**Which of the crystals of four elements has the wanted band gap**

Question: which of 11 crystals of four elements has a band gap of 2.111 eV, within 0.080 eV? Method: PBE0@PBE in GPAW, one candidate per run. The crystal structures had been relaxed with PBE+D3(BJ) before these calculations. The table below gives the known mean atomic mass of every candidate.

| candidate | mean atomic mass (u) |
|---|---|
| AgBiH4O4 (P2/m) | 38.49 |
| YAgH4O4 (P2/m) | 26.48 |
| Bi2TeSeS (R3m) | 131.32 |
| Ga7InTe3Se5 (P3m1) | 86.28 |
| ZnCdSn2O4 (P4mm) | 59.90 |
| AgSbH4O4 (P2/m) | 29.77 |
| AgAsH4O4 (P2/m) | 25.08 |
| ZrHfSeS3 (Pm) | 74.14 |
| Ga4TeSe2S (P2/m) | 74.56 |
| AlB3P2N2 (Imm2) | 18.67 |
| SrPbAsBr (Pmm2) | 112.41 |

The choice is guided by earlier results for crystals of four elements. In these, a higher mean atomic mass mostly comes with a smaller band gap.

The first candidate is YAgH4O4. Its band gap comes out at 4.165 eV. Above the target. The search turns to SrPbAsBr, whose mean atomic mass is 112.41 u, a higher value. Its result is 1.479 eV. By a straight line through the last two results, the target lies at a mean atomic mass of about 92.19 u. Among those not yet calculated, Ga7InTe3Se5 is closest, with 86.28 u. Its result is 1.450 eV. The run for Ga7InTe3Se5 went the wrong way. The mean atomic mass evidently does not settle the outcome by itself. Since the value is below the target, a candidate with a lower mean atomic mass is chosen: ZnCdSn2O4, at 59.90 u. Its result is 2.233 eV. Linear estimate from the last two results: mean atomic mass of about 64.01 u. Nearest remaining candidate: ZrHfSeS3, at 74.14 u. Result: 2.069 eV. This crystal is the match. The search took five runs.